# The density across crystals of space group P4/mmm and a match to the target

The question was which of these 16 crystals of space group P4/mmm reaches a density of 5.378 g/cm³, give or take 0.500 g/cm³. I worked through them one by one with AM05 in VASP. The table below gives the mean atomic mass of each candidate, known before the search.

| candidate | mean atomic mass (u) |
|---|---|
| Hf2CN | 95.7 |
| CoNiSi4 | 38.3 |
| SrMgS2 | 44.0 |
| WMoN2 | 77.0 |
| Ba2ZrGeO6 | 53.5 |
| HfWN2 | 97.6 |
| Co2Ni5Pt | 75.8 |
| InPb2SbO6 | 74.7 |
| Ti2ZnPd | 66.9 |
| Y3Zn2Cu | 76.8 |
| FePd | 81.1 |
| HfTa | 179.7 |
| CrInCN | 48.2 |
| Li3Sb | 35.6 |
| Ga2PdPt | 110.2 |
| SnPbSe2 | 121.0 |

The choice was guided by earlier results on crystals of space group P4/mmm: those with a higher mean atomic mass mostly also have a higher density.

I began with Ga2PdPt and found a density of 12.633 g/cm³. The result exceeded the target, and a candidate with a lower mean atomic mass was chosen, CrInCN at 48.2 u. This gave 7.186 g/cm³. Too high. Next I took CoNiSi4, whose mean atomic mass is lower (38.3 u), and got 5.064 g/cm³. So this one fits, and I did not need to look further.